Goal: find the strain along [001] under uniaxial stress at which the volume per atom of ZrH2 (I4/mmm) reaches 8.928 Å³, within 0.005 Å³. Calculations with PET-OMAD-S in UPET are used to answer this. Runs can be done at -3.6, -2.4, -1.2 and 0 % only.

Run 1, at -3.6 %, comes out at 8.829 Å³.
With the value too low and the fact that stretching a crystal usually gives it more volume, -1.2 % is the next setting to run. It yields 8.905 Å³.
From the last two runs, a linear estimate gives roughly -0.5 %. The closest setting that can be run is 0 %, and it yields 8.925 Å³.
Close enough to 8.928 Å³. Done after three runs.

The table below collects every run so far, in order of execution.

```
strain (%)	volume per atom (Å³)
-3.6	8.829
-1.2	8.905
0	8.925
```